### Crystals that contain nitrogen: selection by band gap

The aim was to find which of 9 crystals that contain nitrogen had a band gap of 2.21 eV, within 0.09 eV. The band gap was calculated with SCAN in VASP for one candidate at a time. These calculations were performed on structures relaxed in advance with PBEsol. The candidates are listed below together with their mean atomic mass, which was known in advance.

| candidate | mean atomic mass (u) |
|---|---|
| Sc3Al2InN6 (P3m1) | 32.3 |
| MgSiN2 (R-3m) | 20.1 |
| Hf3CN2 (Immm) | 95.9 |
| TiMoCN (Cm) | 42.5 |
| YTlGe2N4 (I-4) | 61.8 |
| AlAsN2 (P3m1) | 32.5 |
| YScAlInN4 (Cm) | 41.5 |
| ScAlN2 (P-6m2) | 25.0 |
| YSc2AlN4 (P1) | 32.7 |

The choice of candidates was guided by earlier results for crystals that contain nitrogen, in which the band gap was mostly smaller where the mean atomic mass was higher. Starting with Hf3CN2, the calculation gave 0.00 eV. The value lay below the target, so the search moved to a lower mean atomic mass. For YTlGe2N4, with 61.8 u, the calculation gave 1.15 eV. By a linear estimate from the two latest results, the target corresponds to a mean atomic mass of about 30.4 u. The closest remaining candidate, Sc3Al2InN6 at 32.3 u, yielded 2.04 eV. A straight line through the last two results put the target at a mean atomic mass of about 26.7 u. Of the candidates left, ScAlN2 came nearest, at 25.0 u, and it gave 2.21 eV. This crystal matched the target of 2.21 eV, and the search ended after four runs.